Question: which of 11 films with (11-20) faces reaches an electron affinity of 3.284 eV, within 0.090 eV? I compute candidates one by one using PBE in Quantum ESPRESSO. The table below lists the band gap of every candidate, taken from earlier calculations.

| candidate | crystal structure | film | band gap (eV) |
|---|---|---|---|
| GeSn4Te4Se(11-20) | R3m | 6.6 Å | 0.48 |
| LaCuSO(11-20) | P-6m2 | 6.0 Å | 1.71 |
| B3SbP2(11-20) | P3m1 | 6.8 Å | 0.27 |
| SiGeC(11-20) | P3m1 | 10.0 Å | 0.20 |
| NaBiF4(11-20) | R-3m | 6.2 Å | 3.79 |
| YScAlN3(11-20) | P3m1 | 9.6 Å | 1.08 |
| Ge2SnTeSe2(11-20) | P3m1 | 4.2 Å | 1.03 |
| PbAs2O6(11-20) | P-31m | 7.5 Å | 2.89 |
| AlGa3Sb2As2(11-20) | P3m1 | 10.5 Å | 0.88 |
| Si5Ge(11-20) | P3m1 | 5.9 Å, H-capped | 1.52 |
| HgCdTe2(11-20) | P3m1 | 9.4 Å | 1.09 |

Earlier results for films with (11-20) faces show that those with a larger band gap mostly have a smaller electron affinity. I use this to guide the choice.

First, AlGa3Sb2As2(11-20): 3.952 eV. Too high. I pick LaCuSO(11-20), with a larger band gap of 1.71 eV, and get 1.922 eV. The linear estimate from the last two runs is a band gap near 1.15 eV. The closest remaining candidate is HgCdTe2(11-20), at 1.09 eV. It gives 4.148 eV. Fitting a straight line to the last two results gives a band gap of about 1.33 eV. The nearest candidate left is Si5Ge(11-20), at 1.52 eV, which gives 3.336 eV. This crystal fits the requirement. Search complete.